This section searches 13 crystals that contain zinc for a band gap of 1.234 eV, within 0.100 eV. Each candidate is calculated in turn with PBE in FLEUR. These calculations start from structures relaxed with PBEsol.

The following table gives the mean atomic mass of each candidate, known beforehand.

| candidate | mean atomic mass (u) |
|---|---|
| Zn2Ni2SbAs (P4mm) | 74 |
| Zn3Pt3Si2 (Pmmm) | 105 |
| ZnNiAuPd (F-43m) | 107 |
| TbZn2Ge (Heusler) | 91 |
| LiZnAs (half-Heusler) | 49 |
| ZnAlAu (half-Heusler) | 96 |
| NaZnCuTe2 (P-4m2) | 81 |
| MgZnHg2Te4 (Pmm2) | 125 |
| ZnAl4CdO8 (F-43m) | 30 |
| InGaZnO4 (R3m) | 45 |
| GdZnTl (P6_3/mmc) | 142 |
| TiZn2SnO6 (R3) | 39 |
| Mg3ZnO4 (I4/mmm) | 25 |

For crystals that contain zinc, earlier results link mean atomic mass and band gap. A higher value of one mostly comes with a lower value of the other. The choice of candidates follows this. The first candidate is GdZnTl. Its band gap comes out as 0.000 eV. Too low a value calls for a lower mean atomic mass. The next candidate is Zn3Pt3Si2, at 105 u. The result is 0.000 eV. The target is higher than this. A lower mean atomic mass is needed. Zn2Ni2SbAs, with 74 u, yields 0.000 eV. The value is below the target. The next candidate should have a lower mean atomic mass. TiZn2SnO6 has 39 u, and it gives 2.711 eV. A linear estimate from the last two results gives a mean atomic mass of about 58 u. The closest remaining candidate is LiZnAs, with 49 u. Its result is 0.752 eV. By a straight line through the last two points, the target lies near a mean atomic mass of 47 u. Of the candidates left, InGaZnO4 is closest, with 45 u. It yields 1.279 eV. The target of 1.234 eV is reached within the tolerance. This crystal is the answer, found after six runs.